Among 14 crystals of three elements, I look for one with a longitudinal speed of sound of 6.420 km/s, allowing 0.100 km/s either way. Each candidate is calculated separately with MACE-MPA-0+D3(BJ) in MACE 0.3.16.

The following table lists the mean nearest-neighbour distance for every candidate, as known from earlier calculations.

\begin{tabular}{lrr}
\hline
candidate & structure & mean nearest-neighbour distance (Å) \\
\hline
Yb2SO & P4/mmm & 2.572 \\
Cs2GeI6 & Fm-3m & 3.074 \\
Zr3Si3N8 & R3 & 1.807 \\
Ga2SbAs & Pmc2\_1 & 2.513 \\
CdSn5O6 & Cm & 2.206 \\
HfGeO4 & P2\_1/c & 1.929 \\
In3As2P & Cmc2\_1 & 2.582 \\
Al4As3P & P-43m & 2.403 \\
YTaO4 & C2/m & 1.983 \\
TaPO4 & Cmmm & 1.829 \\
Ga5BN6 & R3 & 1.785 \\
Pb2CO6 & C2 & 1.746 \\
In4SbP3 & P-43m & 2.609 \\
GaInP2 & P3m1 & 2.413 \\
\hline
\end{tabular}

I choose the next candidate using a trend from earlier results: in crystals of three elements, a larger mean nearest-neighbour distance mostly comes with a lower longitudinal speed of sound.

First I calculate In3As2P, which gives 4.270 km/s.

To bring the value up, I go to a crystal with a smaller mean nearest-neighbour distance: HfGeO4 (1.929 Å). It gives 6.421 km/s.

This candidate is the one I wanted, found after two runs.